**Finding the share of As replaced by P that gives AlGa3SbAs3 (Cm) a target mean nearest-neighbour distance**

We search for the share of As replaced by P that sets the mean nearest-neighbour distance of AlGa3SbAs3 (Cm) to 2.4421 Å within 0.0050 Å. Each run uses PBE in SIESTA. Calculations are available only at 0, 33.3, 66.7, 83.3 and 100 %.

The first run, at 66.7 %, gives 2.4567 Å. The first value is too high. To learn which way to move, we run at 100 %. This gives 2.4318 Å. The last two runs define a straight line. This line meets the target at about 86 %. We use 83.3 %, the nearest available setting, and obtain 2.4452 Å. The search is complete after three runs, as this result lies within the tolerance.